Which of 16 crystals of space group R32 reaches a density of 6.9 g/cm³ within 0.3 g/cm³? We answer this by calculating each candidate in turn with PBEsol in VASP.

The table lists the mean atomic mass of each candidate, which is already known.

| candidate | mean atomic mass (u) |
|---|---|
| SrZr3O6 | 46 |
| SrHf3O6 | 72 |
| Ta3Nb3Pb2 | 154 |
| Ti3W3Sb2 | 117 |
| Nb3V3Si2 | 61 |
| Zr3Nb2Al | 81 |
| TiAl5 | 30 |
| Zr2CdHgS6 | 69 |
| BaY2HfO6 | 59 |
| SiO2 | 20 |
| Sc5AlN6 | 28 |
| AgP2HO6 | 27 |
| SrTi3O6 | 33 |
| RbLiNb2O6 | 37 |
| BaSc2HfO6 | 50 |
| Ca6Ti2CoNiO12 | 29 |

Earlier work on crystals of space group R32 shows the density mostly rising together with the mean atomic mass, so candidates with a higher mean atomic mass are expected to have a higher density.

Our first calculation, on Ti3W3Sb2, returns 11.9 g/cm³.

The result exceeds the target. We therefore pick BaY2HfO6, whose mean atomic mass is lower at 59 u, and obtain 6.5 g/cm³.

A linear estimate from the last two results suggests a mean atomic mass of about 63 u. Among those left, Nb3V3Si2 is nearest, at 61 u. Its result is 7.0 g/cm³.

The search therefore ends with this crystal after three runs.